**Choosing the biaxial strain in its plane that gives WMoO6 (single layer) a wanted mean nearest-neighbour distance**

At which biaxial strain in its plane does the mean nearest-neighbour distance of WMoO6 (single layer) come to 1.809 Å, within 0.001 Å? This is answered with calculations in VASP, using PBE. The only settings that can be computed are -2, -1, 0, +1 and +2 %.

At 0 %, the first run gives 1.811 Å. The current value is too high. From physics, stretching a crystal usually moves its atoms apart. The search therefore moves to −2 %. This run gives 1.799 Å. Since the target lies between the results at −2 % and 0 %, the search moves to −1 %. This gives 1.805 Å. The settings −1 % and 0 % are neighbours. The target of 1.809 Å lies between their results. Neither result is within the tolerance. The closer one comes from 0 %, with 1.811 Å. A straight line between the two results reaches the target at about −0.3 %.